The aim is to find, among 13 crystals of space group I-42d, one with an elastic constant C13 of 58 GPa, within 2 GPa. Candidates are calculated one by one with PBE in GPAW. From earlier calculations, the volume per atom is known for every candidate:

```
candidate  volume per atom (Å³)
LiBS2                    14.973
ZnCl2                    28.005
ZnGeP2                   20.555
BeGeAs2                  20.375
ZnSnP2                   23.205
ZnSiAs2                  22.243
ZnGeAs2                  23.489
AlCuSe2                  22.311
ZnSnAs2                  26.229
LiInS2                   23.370
SiSe2                    27.503
YCuS2                    23.467
ZnSnSb2                  32.446
```

In earlier results for crystals of space group I-42d, volume per atom and elastic constant C13 mostly move in opposite directions. A candidate with a larger volume per atom is therefore expected to have a lower elastic constant C13.

The first candidate is BeGeAs2, with an elastic constant C13 of 43 GPa. The last result is too low. A smaller volume per atom points to LiBS2 (14.973 Å³), which gives 58 GPa. A match. Search finished after two runs.